## Biaxial strain in the (10-10) plane and the density of Li2GaNi3 (R-3m)

This search looked for the biaxial strain in the (10-10) plane that brought the density of Li2GaNi3 (R-3m) to 5.495 g/cm³, within 0.010 g/cm³, using PET-OMat-S calculations in UPET. The settings open to the runs were limited to -1, 0, +1 and +2 %.

The search began at +2 %, which gave 5.358 g/cm³.

At this point the result was too low. It is known that stretching a crystal usually lowers its density, so the search moved to 0 %. This gave 5.490 g/cm³. This met the target within the tolerance. In all, two runs were made.